This entry seeks the pressure at which LiZrPt2 (Heusler) has a density of 13.14 g/cm³. A deviation of 0.02 g/cm³ is accepted. The runs use PBEsol in GPAW. Runs are available only at the following settings: 0, 2, 4 and 6 GPa.

A first calculation at 4 GPa yields 13.00 g/cm³.
The result up to now is too low. The relevant fact is that pressure raises the density. This points toward 6 GPa. At 6 GPa the value is 13.14 g/cm³.
This value counts as a match for the target of 13.14 g/cm³. The search ends here.